Tuning the volume per atom of CoNi2Ru (Cc) by strain along [100] under uniaxial stress

The volume per atom of CoNi2Ru (Cc) should come to 11.52 Å³, within 0.01 Å³. The strain along [100] under uniaxial stress that achieves this is sought with SevenNet-l3i5 in SevenNet. At -2.4, -1.2, 0, +1.2 and +2.4 % a run is possible, and at no other setting.

The first run, at +2.4 %, gives 11.64 Å³. So far the result is too high, and stretching a crystal usually gives it more volume. That points to 0 %, which gives 11.55 Å³.

By a linear estimate, the target lies near -0.8 %. The next run uses the nearest setting, -1.2 %, and returns 11.50 Å³. The search ends without a match. Between the neighbouring settings -1.2 % and 0 % the target of 11.52 Å³ is crossed, yet both results miss the tolerance. -1.2 % comes closest, at 11.50 Å³. Linear interpolation puts the target near -0.7 %.